## Finding a crystal with a set formation energy among crystals that contain tantalum

Which of 11 crystals that contain tantalum has a formation energy of −1.06 eV/atom, within 0.10 eV/atom? I calculate the formation energy one candidate at a time with r2SCAN in VASP.

For each candidate, the mean nearest-neighbour distance is already known from earlier calculations:

| candidate | structure | mean nearest-neighbour distance (Å) |
|---|---|---|
| Ta2Al5Pt | P4/mmm | 2.731 |
| HfTi2TaO8 | Imm2 | 1.982 |
| Hf2TaNbN4 | P3m1 | 2.213 |
| Ta3NbN4 | Imm2 | 2.205 |
| TiTaSi2 | Pmm2 | 2.658 |
| TaNbP2 | Pmm2 | 2.535 |
| TaPd | P4/mmm | 2.801 |
| TaW2Si3 | Cm | 2.539 |
| TaCo2Rh | P4/mmm | 2.613 |
| Ta2O5 | Pbam | 1.863 |
| Sr2TaInO6 | I4/m | 2.126 |

Among crystals that contain tantalum, a larger mean nearest-neighbour distance has mostly gone with a higher formation energy in earlier results. This guides which candidate I try next.

1. My first run is for Ta3NbN4. The formation energy is −1.36 eV/atom.
2. The result is below the target. Next is Hf2TaNbN4, whose mean nearest-neighbour distance is larger at 2.213 Å. It gives −1.60 eV/atom.
3. Against the rule of thumb, Hf2TaNbN4 moved the value away from the target. The mean nearest-neighbour distance does not decide everything. Since the value falls short, I move to a larger mean nearest-neighbour distance and choose TaNbP2 (2.535 Å). The result is −1.05 eV/atom.

This crystal fits the requirement. Search complete.